We want to find the strain along [100] under uniaxial stress at which the volume per atom of Ti3Al5 (Pmmm) comes to 15.52 Å³, to within 0.01 Å³, using PBEsol calculations in VASP. The setup allows runs at -2, -1, 0, +1 and +2 % only, and nothing in between.

The first run, at +2 %, gives 15.79 Å³.
Our current value was too high. Physics helps here: stretching a crystal usually gives it more volume. That fixes the side of the next setting, 0 %, and the run there gave 15.64 Å³.
Drawing a straight line through the last two results puts the target at roughly -1.6 %. The next run was therefore at -2 %, the nearest available setting, and gives 15.52 Å³.
That result falls inside the tolerance, and the search ends after three runs.